The question is this. Which of 14 crystals of space group P-43m has a band gap of 2.64 eV, within 0.10 eV? The band gap is calculated for one candidate at a time, with PBE+D3(BJ) in Quantum ESPRESSO 7.5. Before these calculations, all structures were relaxed with PBE.

The table gives the mean atomic mass of each candidate. These values are known in advance.

```
candidate  mean atomic mass (u)
In4Sb3P                     107
In4PN3                       67
GaIn3N4                      59
SiSn3C4                      54
In4As3P                      89
Mg3CdTe4                     87
Al3BN4                       18
Al3InP4                      40
SiGe4Sn3                     84
Si4GeC3                      28
AlIn3P4                      62
Ga3InN4                      48
Al3BP4                       27
Al3BAs4                      49
```

Earlier results for crystals of space group P-43m show a pattern. Those with a higher mean atomic mass mostly have a smaller band gap. This guides the choice of candidates.

The starting candidate is SiGe4Sn3. The value obtained is 0.00 eV.

This is too low. The next candidate should have a lower mean atomic mass. We take Al3BN4, with a mean atomic mass of 18 u. It gives 3.36 eV.

Drawing a straight line through the last two points, we expect the target at a mean atomic mass of roughly 32 u. We take Si4GeC3 (28 u), the nearest remaining. The result is 0.00 eV.

The last two results define a straight line. It reaches the target at a mean atomic mass of about 20 u. Among those left, Al3BP4 is closest, at 27 u, and gives 1.05 eV.

This search closes without a result after four runs. Its guiding rule and the values found so far point to a mean atomic mass above 18 u and below 27 u. No candidate left untried lies in that window. The best approach was 3.36 eV, for Al3BN4.